# The lattice parameter a of W (bcc) as a function of pressure

Calculations with PET-OMat-S in UPET serve to find the pressure that brings the lattice parameter a of W (bcc) to 3.1473 Å, to within 0.0020 Å. Calculations are available only at 0, 4, 8 and 12 GPa, so the answer must be chosen from these settings.

The search begins at 0 GPa with a value of 3.1859 Å. It is known that pressure usually shortens the lattice parameters. The present value is too high, so the search moves to 4 GPa and obtains 3.1718 Å.

A straight line through the two latest results gives about 11.0 GPa for the target. The nearest available setting, 12 GPa, yields 3.1461 Å. The result is within the tolerance, which ends the search after three runs.